A search over pressure for a chosen change in volume per atom of CdPb4Te5 (C2/m)

This search concerned the pressure needed for CdPb4Te5 (C2/m) to reach a change in volume per atom of -9.13 %, within 0.40 %. The change in volume per atom was calculated with PET-OMat-S, using UPET 0.3.1. Runs were possible at 1.5, 3, 4.5 and 6 GPa and at no intermediate or further settings.

The first value obtained, at 6 GPa, was -11.20 %.

Since the first run was at the limit of the range and gave too low a value, every remaining candidate lay on one side of it. The following run used 4.5 GPa and returned -8.97 %.

That value was close enough to -9.13 %, and no further runs were made. In total the search took two runs.

Interpolation between the runs put the setting for exactly -9.13 % at about 4.61 GPa.